### Setting the volume per atom of MgZn3O4 (Cm) through the choice of strain along [001] under uniaxial stress

The aim is the strain along [001] under uniaxial stress that brings the volume per atom of MgZn3O4 (Cm) to 12.319 Å³, within 0.007 Å³. Calculations with PBE in GPAW 26.7.0 answer this. Runs exist for 0, +1, +2 and +3 % and for no other setting.

We start at +2 %, which gives 12.370 Å³. 0 % is chosen next because the value is too high and stretching a crystal usually gives it more volume. It gives 12.299 Å³. A linear estimate from the last two runs puts the target at about +0.6 %. The nearest setting available is +1 %, which gives 12.335 Å³. Between the neighbouring settings 0 % and +1 % the result passes the target of 12.319 Å³, yet neither run is within tolerance. The nearest result is 12.335 Å³, from +1 %. Interpolating linearly gives about +0.6 % for the target.